Question: which of 11 crystals that contain sulfur has a minimum direct gap of 1.01 eV, within 0.05 eV? The minimum direct gap is calculated for one candidate at a time with PBE+D3(BJ) in VASP.

For each candidate, the mean nearest-neighbour distance is already known from earlier calculations:

\begin{tabular}{lrr}
\hline
candidate & structure & mean nearest-neighbour distance (Å) \\
\hline
TiSn4S10 & C2/m & 2.53 \\
SeS2 & C2 & 2.13 \\
BeCdSeS & P3m1 & 2.28 \\
W2Se3S & Pmc2\_1 & 2.47 \\
WMo3Se4S4 & Pm & 2.44 \\
SI2O6 & C2/c & 1.72 \\
VReTeS3 & Pmn2\_1 & 2.40 \\
ZrHf2SeS5 & Cm & 2.55 \\
ZnPbSeS & P3m1 & 2.55 \\
Sb4SeS5 & Cm & 2.70 \\
Bi4Te3S3 & R3m & 2.95 \\
\hline
\end{tabular}

Earlier results for crystals that contain sulfur show that those with a larger mean nearest-neighbour distance mostly have a smaller minimum direct gap. This guides the choice of candidates. Run 1: SI2O6, with 1.98 eV. The value is above target. A larger mean nearest-neighbour distance should help, so BeCdSeS (mean nearest-neighbour distance 2.28 Å) was run next and gives 0.98 eV. Since this crystal fits, the search stops after two runs.